Searching among crystals of the NiAs type for a given minimum optical phonon frequency

In this exercise, the minimum optical phonon frequency of 12 crystals of the NiAs type is calculated candidate by candidate with PBEsol in GPAW 26.7.0, until one is found at 133.4 cm⁻¹ within 3.0 cm⁻¹.

The table below lists the volume per atom of the candidates, as obtained in earlier calculations.

```
candidate  volume per atom (Å³)
CoS                      11.961
MnBi                     21.701
PtSb                     20.542
RhBi                     20.732
LiB                      10.781
CoB                       7.998
PtSn                     19.981
FePd                     13.339
NiTe                     17.591
MoN                       9.759
CoSe                     13.995
BaS                      32.169
```

For crystals of the NiAs type, earlier results indicate that the minimum optical phonon frequency is mostly lower where the volume per atom is larger. The choice of candidate is guided accordingly.

1. For PtSb, the first candidate, the minimum optical phonon frequency is found to be 53.4 cm⁻¹.
2. As the result is too low, we proceed to CoS, whose volume per atom of 11.961 Å³ is smaller. The calculation gives 92.4 cm⁻¹.
3. The value lies below the target, which points to a crystal with a smaller volume per atom. For CoB, with 7.998 Å³, the result is 283.2 cm⁻¹.
4. Joining the last two results by a straight line, we expect the target at a volume per atom of roughly 11.109 Å³. Among the candidates left, LiB (10.781 Å³) is nearest, and its result is 104.0 cm⁻¹.
5. A linear estimate from the last two results places the target near a volume per atom of 10.324 Å³. The closest remaining candidate is MoN, with 9.759 Å³. It yields 134.1 cm⁻¹.

The value is within the tolerance of the target, and this crystal is the one sought.